The task is to find the pressure at which ZrSiC2 (R3m) has a band gap of 1.19 eV. A deviation of 0.01 eV is allowed. Each run uses r2SCAN in VASP. The calculations can be done only at 0, 5, 10 and 20 GPa.

The first setting tried is 0 GPa. It yields 1.28 eV. The first run used the setting at one end of the range, and its result was too high. Only settings on one side of it are left. The next run uses 5 GPa. It gives 1.25 eV. The last change helped, but not enough. We go on to 10 GPa, which gives 1.23 eV. By a straight line through the last two points, the target lies at about 20.0 GPa. We run at 20 GPa, the nearest setting. This gives 1.19 eV. This value is close enough to the target. No further runs are needed.